For CoNiRu2Si8 (Cm), which strain along [010] under uniaxial stress gives a volume per atom of 13.83 Å³ within 0.01 Å³? Calculations with PET-OMat-S in UPET 0.3.1 answer this. We can run at -2, -1, 0, +1 and +2 % and at no other setting.

At 0 %, the first calculation gives 13.88 Å³. The last result was too high. The next step follows because stretching a crystal usually gives it more volume. It is -2 %, which gives 13.79 Å³. A linear estimate puts the target near -1.1 %. The run at -1 %, the nearest available, gives 13.84 Å³. The run at -1 % gives 13.84 Å³. This is within tolerance. Done in three runs.